### Screening of crystals that contain sulfur for effective hole mass

Among 8 crystals that contain sulfur, a crystal with an effective hole mass of 0.518 mₑ within 0.010 mₑ is sought. The effective hole mass is obtained for one candidate after another from AM05 calculations in SIESTA. All crystal structures had been relaxed with r2SCAN before the present calculations were made. For each candidate, the band gap is already known from previous calculations and is listed below.

```
candidate          band gap (eV)
LaScB2S6 (R-3)             1.831
Sr3SeS2 (P-3m1)            2.413
Ca3SeS2 (P-3m1)            2.144
Zn2Cd3Se2S3 (R3m)          0.893
Ta2S5 (C2/c)               0.343
Cd5SeS4 (Cm)               1.060
Ba3SeS2 (P-3m1)            2.280
ZnCd5Se3S3 (P3m1)          0.840
```

Previous results for crystals that contain sulfur suggest that a larger band gap is mostly accompanied by a larger effective hole mass. The next candidate is chosen on this basis. For Ca3SeS2, the first candidate, the calculated effective hole mass is 0.478 mₑ. The result lies below the target, so Sr3SeS2 is taken next because of its larger band gap of 2.413 eV. It gives 0.516 mₑ. The search is therefore complete, with this crystal as the result after two runs.